Target: a mean nearest-neighbour distance of 2.9858 Å for KI (rock salt), within 0.0700 Å. Setting to vary: share of I replaced by H. Each value is calculated with AM05 in SIESTA. The available settings are 0, 25, 50, 75 and 100 %. No other values can be run.

We start at 50 %. The result is 3.3794 Å. This is too high. One run does not show which way to go. So a second run is made at 75 %. It gives 3.2136 Å. The direction is right, so we keep going. At 100 %, the result is 2.8485 Å. Result: no setting works. 75 % and 100 % sit next to each other and bracket 2.9858 Å. Neither is close enough. The nearest is 100 % at 2.8485 Å. Interpolating linearly between them gives about 91 %.